The aim is to find, among 12 crystals of three elements, one whose density equals 7.4 g/cm³ within 0.2 g/cm³. Candidates are calculated one at a time with PBEsol, using ABINIT. The mean atomic mass of each candidate is already known and is listed below.

\begin{tabular}{lrr}
\hline
candidate & structure & mean atomic mass (u) \\
\hline
GaHO2 & Pnnm & 25.68 \\
LuAsO4 & I4\_1/amd & 52.31 \\
Al2AsP & P-4m2 & 39.96 \\
ScGaP2 & P-4m2 & 44.16 \\
SnPbSe2 & Pmm2 & 120.96 \\
ZrHfC2 & P4/nmm & 73.43 \\
InAlSb2 & F-43m & 96.33 \\
NaZnAs & P4/nmm & 54.43 \\
Si2CO6 & C2 & 18.24 \\
In6AsN5 & P31m & 69.49 \\
Zn2SeS & P-4m2 & 60.45 \\
Na2SO4 & Cmcm & 20.29 \\
\hline
\end{tabular}

For crystals of three elements, earlier results indicate that the density is mostly higher where the mean atomic mass is higher. This trend guides the search.

1. We start with GaHO2, which gives 5.5 g/cm³.
2. This is below the target, so a crystal with a higher mean atomic mass is next: LuAsO4, with 52.31 u. It gives 6.9 g/cm³.
3. Drawing a straight line through the last two points gives a mean atomic mass of about 61.82 u for the target. Zn2SeS, with 60.45 u, is the nearest of those left and gives 4.8 g/cm³.
4. Contrary to the rule of thumb, Zn2SeS moved the result away from the target. The mean atomic mass thus does not determine the outcome alone, and the search goes on. Being below the target, the result calls for a higher mean atomic mass. The next candidate, InAlSb2 at 96.33 u, gives 5.0 g/cm³.
5. The value is too low. We therefore turn to SnPbSe2, whose mean atomic mass is higher at 120.96 u, and obtain 7.3 g/cm³.

The search is thus complete after five runs, with this crystal as the result.